Finding the pressure that gives MgAg (CsCl type) a chosen Fermi velocity

Runs with PBEsol+D3(BJ) in GPAW are used to find the pressure that brings the Fermi velocity of MgAg (CsCl type) to 13.448 ×10⁵ m/s, within 0.010 ×10⁵ m/s. Calculations are available only at 0, 2, 4, 6 and 8 GPa.

At 4 GPa, the first run gives 13.499 ×10⁵ m/s. A second run is needed to find the direction, as the value is too high. At 8 GPa it gives 13.603 ×10⁵ m/s. By a straight line through the last two points the target lies at about 2.0 GPa. The run at 2 GPa, nearest to it, gives 13.445 ×10⁵ m/s. That lies close enough to the target of 13.448 ×10⁵ m/s, and the search stops here.